The exercise asked at which strain along [100] under uniaxial stress the maximum atomic spin moment of HfTiV2O8 (Cmm2) reached 1.227 μB, within 0.010 μB. Calculations with PBE in VASP were used to answer it. The available settings were -2.4, -1.2, 0, +1.2 and +2.4 %, and no calculations were made between or beyond them.

A first run was made at +2.4 %. It gave 1.075 μB.
With the first run at the end of the available range and its result too low, every remaining candidate lay on one side. We took +1.2 % next and obtained 1.154 μB.
Treating the last two results as lying on a straight line gave an estimate of about +0.1 %, so the next run was made at 0 %, yielding 1.195 μB.
The linear estimate from the last two runs was about −0.9 %. The closest setting available was −1.2 %, and it gave 1.232 μB.
This fell within the tolerance, so the search was complete after four runs.